Finding the strain along [001] under uniaxial stress that gives TiSi (Cmmm) the wanted maximum zone-centre phonon frequency without LO shift

The task is to find out at which strain along [001] under uniaxial stress the maximum zone-centre phonon frequency without LO shift of TiSi (Cmmm) equals 365.1 cm⁻¹, within 1.0 cm⁻¹, using calculations with PBEsol in VASP. We can only run the calculations at the following settings: -3, -2, -1 and 0 %. Values in between are not available.

The first run, at -2 %, gives 379.1 cm⁻¹. That is too high, and one run alone does not tell us which way to go, so we make a second run at -1 %. It gives 372.2 cm⁻¹. Following a straight line through the last two runs, the target should be at about 0.0 %. So we try 0 %, the nearest available setting, and get 364.7 cm⁻¹. This falls within the tolerance, so the search is finished.